Finding a suitable formation energy among crystals of three elements

The aim is to find, among 11 crystals of three elements, a crystal with a formation energy of −1.20 eV/atom, allowing 0.06 eV/atom. Calculations with AM05 in SIESTA are done for one candidate after another. The following table gives the mean atomic mass, already available for all candidates.

```
candidate         mean atomic mass (u)
Zn6Se5S (P3m1)                    68.3
Si3CO8 (P3m1)                     18.7
Ni2AgRh (P3m1)                    82.0
MgSiN2 (R-3m)                     20.1
Be2TeS (P-4m2)                    44.4
Ga4PN3 (P-43m)                    44.0
GeSnAs2 (I-42d)                   85.3
Mg2Zn3Se5 (R3m)                   64.0
In2AsP (Cm)                       83.9
AlIn3Ni2 (Cmmm)                   81.5
RbLi4La (P6/mmm)                  42.0
```

Among crystals of three elements, a higher mean atomic mass has mostly gone together with a higher formation energy in earlier results, and the search makes use of this.

Starting with RbLi4La, we obtain a formation energy of 0.20 eV/atom. Being above the target, this result leads us to Si3CO8, which has a lower mean atomic mass of 18.7 u. The calculation returns −2.12 eV/atom. The last two results, joined by a straight line, point to a mean atomic mass of about 27.9 u. We take MgSiN2, whose mean atomic mass of 20.1 u is closest, and obtain −1.18 eV/atom. That crystal meets the target within the tolerance, so the search concludes here, having taken three runs.